The aim is a band gap of 4.240 eV (tolerance 0.010 eV) for LuYO3 (P3m1), to be reached by varying the biaxial strain in the (0001) plane. Calculations use PBE in CP2K 2026.2. Calculations are available only at -3, -1.5, 0, +1.5 and +3 %.

The search begins at +1.5 %, with a result of 4.044 eV.

Too low, but a single point leaves the direction open, so a second run follows at -1.5 %. It yields 4.163 eV.

A straight line through the last two runs reaches the target at about -3.4 %. The nearest available setting, -3 %, gives 4.240 eV.

This value falls inside the tolerance, which concludes the search.